### Tuning of ZrHfMo4 (F-43m) toward a target mean nearest-neighbour distance by means of the pressure

Calculations with PBE, performed in GPAW 26.7.0, are used to find the pressure that brings the mean nearest-neighbour distance of ZrHfMo4 (F-43m) to 2.781 Å within 0.004 Å. Only the settings 0, 5, 10 and 15 GPa could be sampled in the runs.

The initial run is performed at 10 GPa and gives 2.792 Å. It is known that pressure usually brings the atoms closer together. With the value so far too high, 15 GPa was therefore calculated next, giving 2.773 Å. Between the neighbouring settings 10 GPa and 15 GPa, the calculated values enclose the target of 2.781 Å, yet neither is close enough to it. Of the two, 15 GPa is closer, giving 2.773 Å. The target is estimated by linear interpolation to be reached near 12.9 GPa.